The question was at which pressure the mean nearest-neighbour distance of BaSnSO2 (P4/mmm) would be 2.361 Å, with a tolerance of 0.002 Å. It was answered by runs with r2SCAN in VASP 6.6.1. Only the settings 0, 2, 4 and 8 GPa were open to calculation.

The run at 0 GPa came first and gave 2.374 Å. The value so far was too high. Since pressure usually brings the atoms closer together, the next run used 2 GPa, which gave 2.360 Å.

At 2 GPa the value of 2.360 Å met the target, and the search ended after two runs. Interpolating between the runs, exactly 2.361 Å would have been reached at about 1.86 GPa.